At which pressure does the lattice parameter c of Al2Ga4P3N3 (P3m1) come to 17.046 Å, within 0.020 Å? Runs with PBEsol in VASP were made to find out. Runs were possible only at the following settings: 0, 3, 6 and 9 GPa.

The search began at 0 GPa, which gave 17.344 Å. The value so far was too high. Since pressure usually shortens the lattice parameters, the next run used 3 GPa, which gave 17.228 Å. The last two runs, joined by a straight line, met the target near 7.7 GPa. The next run used 9 GPa, as near as was available, and gave 17.041 Å. This was within the tolerance, and the search ended after three runs.